At which biaxial strain in the (001) plane does the band gap of TiO2 (I4_1/amd) reach 2.34 eV, within 0.02 eV? Calculations with MS2 in VASP 6.6.1 answer this. All crystal structures had been relaxed with PBEsol before these calculations. Runs are available only at -1.6, -0.8, 0, +0.8 and +1.6 %.

The run at -0.8 % comes first and gives 2.60 eV. This exceeds the target, but a single run cannot show the direction. At +0.8 %, the second run yields 2.43 eV. A linear estimate from the last two runs puts the target at about +1.65 %, so we run the closest setting, +1.6 %, and get 2.35 eV. The target, 2.34 eV, is met within tolerance, and the search ends.